### The minimum direct gap across films that contain gallium: a search for a set value

This search looks for a crystal with a minimum direct gap of 2.0 eV, within 0.1 eV, among 11 films that contain gallium. Each candidate is calculated separately with LDA as implemented in VASP 6.6.1. The mean nearest-neighbour distance of each candidate is known from earlier calculations and is listed below.

\begin{tabular}{lrrr}
\hline
candidate & crystal structure & film & mean nearest-neighbour distance (Å) \\
\hline
GaAs(10-10) & wurtzite & 6.9 Å & 2.3855 \\
GaInAsN(11-20) & R3m & 3.6 Å & 2.0667 \\
GaIn2P3(100) & Imm2 & 8.0 Å & 2.3866 \\
Ga2O3(100) & C2/m & 5.9 Å & 1.8502 \\
LiGaO2(11-20) & R-3m & 4.3 Å & 1.8779 \\
AlGa2Sb3(11-20) & P3m1 & 8.6 Å & 2.6223 \\
Ga2InSbAs2(11-20) & P3m1 & 4.2 Å & 2.4530 \\
Ga3SbP2(11-20) & P3m1 & 4.0 Å & 2.3257 \\
GaPO4(110) & C222\_1 & 4.8 Å & 1.5880 \\
GaSb(110) & – & 9 Å, Sb at the surface & 2.6128 \\
AlGa4P5(11-20) & R3m & 3.8 Å & 2.2673 \\
\hline
\end{tabular}

Within films that contain gallium, earlier results associate a larger mean nearest-neighbour distance mostly with a smaller minimum direct gap, which guides the choice.

The search begins with AlGa2Sb3(11-20), which gives 1.0 eV.

The result is too low. The next candidate therefore has a smaller mean nearest-neighbour distance: Ga3SbP2(11-20), at 2.3257 Å, which gives 1.7 eV.

Joining the two latest results by a straight line gives a mean nearest-neighbour distance of roughly 2.1986 Å for the target. Among those left, AlGa4P5(11-20), with 2.2673 Å, lies nearest. Its result is 2.0 eV.

This lies within the tolerance, which identifies this crystal as the one sought.